# Tuning the volume per atom of NaNdMgHg (F-43m) through the strain along [001] under uniaxial stress

This study searches for the strain along [001] under uniaxial stress that brings the volume per atom of NaNdMgHg (F-43m) to 27.73 Å³, to within 0.01 Å³, using r2SCAN calculations in VASP. Runs can be performed at -2, -1, 0, +1 and +2 %, and at no settings in between.

A first calculation at 0 % returns 27.69 Å³. At this point the result is too low. It is known that stretching a crystal usually gives it more volume. This points the search toward +1 %, where the value is 27.73 Å³. This is within the tolerance of the target, so the search ends here.